Target: a volume per atom of 12.458 Å³ for Ge3N4 (P6_3/m), within 0.005 Å³, reached by adjusting the strain along [1-100] under uniaxial stress. Each run is a PBEsol calculation in Quantum ESPRESSO 7.5. Runs can be performed at the following settings only: 0, +0.75, +1.5 and +2.25 %.

A first run at 0 % gives 12.384 Å³. The value so far is too low. Since stretching a crystal usually gives it more volume, +1.5 % was run next. It gave 12.457 Å³. This is within the tolerance of the target, and the search ends.